## The effective electron mass of crystals that contain aluminium: locating a match

The task: find, among 9 crystals that contain aluminium, a crystal whose effective electron mass equals 0.932 mₑ to within 0.020 mₑ. PBE+D3(BJ) calculations in CP2K 2026.2 handle one candidate at a time. A relaxation with LDA provides the crystal structures used here.

We start from the band gap of the candidates, which earlier calculations provide and the following table shows.

| candidate | band gap (eV) |
|---|---|
| La2AlGaO6 (R-3) | 4.38 |
| AlIn3As3P (R3m) | 0.43 |
| Al4Cd2Se3S5 (Cm) | 1.87 |
| Al5GaN6 (P31m) | 4.03 |
| Al3GaSbAs3 (Cm) | 0.92 |
| Al4Cd2Se7S (R3m) | 1.63 |
| LaAlO3 (R-3c) | 3.94 |
| AlGa2InO6 (R3) | 2.88 |
| Al4Cd2Se5S3 (Cm) | 1.74 |

Earlier results on crystals that contain aluminium guide the search. In that group, crystals whose band gap is larger mostly have a larger effective electron mass.

The search begins with LaAlO3 and obtains 0.581 mₑ. That is too low, so we take a crystal with a larger band gap: La2AlGaO6, with 4.38 eV. It gives 0.920 mₑ. The result satisfies the target 0.932 mₑ, so the search ends here. It takes two runs.